**Selecting from crystals that contain nitrogen a crystal with a required band gap**

Out of 11 crystals that contain nitrogen, I looked for one with a band gap of 1.2 eV, within 0.2 eV. Each candidate was calculated in turn using N12 in VASP 6.6.1. The mean nearest-neighbour distance of each candidate is already known from earlier calculations and is listed in the table below.

| candidate | structure | mean nearest-neighbour distance (Å) |
|---|---|---|
| In6AsN5 | P31m | 2.190 |
| AlN | R3m | 1.870 |
| PtN2 | Pa-3 | 1.623 |
| Al3InN4 | P-43m | 1.920 |
| AlN | wurtzite | 1.869 |
| VMo3N4 | P-3m1 | 2.117 |
| ZrCrMoN3 | Imm2 | 1.940 |
| Ga6AsN5 | P31m | 1.984 |
| ZrWMoN3 | Imm2 | 1.989 |
| BaMg2N2 | P-3m1 | 2.313 |
| InAlN2 | P-4m2 | 1.959 |

Earlier results for crystals that contain nitrogen show that those with a larger mean nearest-neighbour distance mostly have a smaller band gap, and this was used to guide the choice of candidates. The search started with BaMg2N2, giving a band gap of 0.8 eV. The value is below the target, so the next candidate has a smaller mean nearest-neighbour distance. This is In6AsN5 (2.190 Å), which gives 0.0 eV. For In6AsN5 the value went the wrong way, which shows that the mean nearest-neighbour distance does not decide everything. The search carries on from here. Since the result is too low, I moved to ZrWMoN3, whose mean nearest-neighbour distance is smaller at 1.989 Å, and this gives 0.0 eV. The result falls short of the target, so AlN (wurtzite) was chosen for its smaller mean nearest-neighbour distance (1.869 Å). It gives 4.5 eV. A linear estimate based on the last two results suggests a mean nearest-neighbour distance of about 1.957 Å. Of the remaining crystals, InAlN2 (1.959 Å) lies nearest to this, and its result is 1.3 eV. This is close enough to 1.2 eV to meet the tolerance, so this crystal is the one that was wanted.